Calculations with PBEsol in GPAW were performed for one candidate at a time, in order to identify among 11 films with (110) faces one whose work function is 4.69 eV, within 0.03 eV.

For each candidate, the mean nearest-neighbour distance is known from previous calculations and is shown in the table below.

| candidate | crystal structure | film | mean nearest-neighbour distance (Å) |
|---|---|---|---|
| Al2CoCu(110) | P4/mmm | 4.0 Å | 2.473 |
| NbP(110) | I4_1md | 3.5 Å | 2.443 |
| Si3C(110) | Imm2 | 12.9 Å | 1.889 |
| HfW(110) | CsCl type | 7.0 Å | 2.796 |
| InAu(110) | – | 10 Å, Au at the surface | 2.739 |
| In(110) | bcc | 7.9 Å | 3.209 |
| CoMoSi(110) | half-Heusler | 3.9 Å | 2.250 |
| ScNbGa2(110) | P4/mmm | 6.1 Å | 2.820 |
| W3Mo2(110) | C2/m | 8.4 Å | 2.586 |
| Al2Cu(110) | antifluorite | 10.1 Å | 2.474 |
| KIn3(110) | Fm-3m | 8.0 Å | 3.227 |

The selection was guided by earlier results for films with (110) faces, in which a larger mean nearest-neighbour distance is mostly accompanied by a smaller work function.

For W3Mo2(110), the first candidate, the calculation gave 4.32 eV.

As the value fell short of the target, CoMoSi(110), whose mean nearest-neighbour distance is smaller at 2.250 Å, was calculated next and gave 4.69 eV.

This crystal was therefore identified as the one sought, after two runs.